Target: a Fermi velocity of 4.337 ×10⁵ m/s, with a tolerance of 0.200 ×10⁵ m/s, from a pool of 11 crystals that contain molybdenum. We calculate candidates one by one with TPSS in VASP 6.6.1. The crystal structures were relaxed beforehand with PBEsol, a different method from the one used here. Listed below is the known mean atomic mass for each of the candidates.

```
candidate,structure,mean atomic mass (u)
AgMo,WC type,101.9
TaNbMo2,P2/m,116.4
MoSiC2,P-4m2,37.0
TaMo,R-3m,138.4
WMo,Cmmm,139.9
CoRuWMo,Pmmm,109.9
W3Mo,P2/m,161.9
PtMo,Pmma,145.5
WMo2,Fmmm,125.2
TaW2Mo,Pmmm,161.1
AlMo3,R-3m,78.7
```

In earlier results for crystals that contain molybdenum, the Fermi velocity was mostly higher where the mean atomic mass was higher. This tells us which candidate to try next.

Starting with TaW2Mo, we get 7.676 ×10⁵ m/s. That is too high, so the next pick has a lower mean atomic mass: AlMo3, at 78.7 u. It gives 4.291 ×10⁵ m/s. That is close enough to 4.337 ×10⁵ m/s. This crystal is the answer, and the search took two runs.